Among 12 crystals that contain iridium, we seek a maximum zone-centre phonon frequency without LO shift of 384 cm⁻¹, allowing a deviation of 7 cm⁻¹. Calculations with PBEsol in GPAW 26.7.0 proceed one candidate at a time.

The following table gives, for every candidate, the bulk modulus known from earlier calculations.

\begin{tabular}{lr}
\hline
candidate & bulk modulus (GPa) \\
\hline
NiIrRu2 (P-6m2) & 320 \\
Li2ZnIr (F-43m) & 95 \\
NaIrS2 (P-3m1) & 79 \\
TiAlIrRu (F-43m) & 246 \\
LiIrS2 (P-3m1) & 81 \\
InIr3 (Cu3Au type) & 280 \\
VIrSi (half-Heusler) & 218 \\
Al7Ir (Cmmm) & 119 \\
NbRhIr2 (P4/mmm) & 324 \\
NiIrGe2 (Pmc2\_1) & 175 \\
TiAlCuIr (F-43m) & 195 \\
AlIr (CsCl type) & 248 \\
\hline
\end{tabular}

The choice of the next candidate follows a trend seen in earlier results for crystals that contain iridium: a higher bulk modulus mostly comes with a lower maximum zone-centre phonon frequency without LO shift. For NiIrRu2, our first candidate, the calculation yields 264 cm⁻¹. The value lies below the target. We therefore choose TiAlCuIr, with a lower bulk modulus of 195 GPa, and obtain 306 cm⁻¹. This result is too low, so we turn to a crystal with a lower bulk modulus: Li2ZnIr, whose bulk modulus is 95 GPa. It gives 439 cm⁻¹. A straight line through the last two results puts the target at a bulk modulus of about 136 GPa. Among the remaining candidates, Al7Ir comes nearest (119 GPa), and it gives 381 cm⁻¹. The result meets the target of 384 cm⁻¹, so this crystal is the one sought.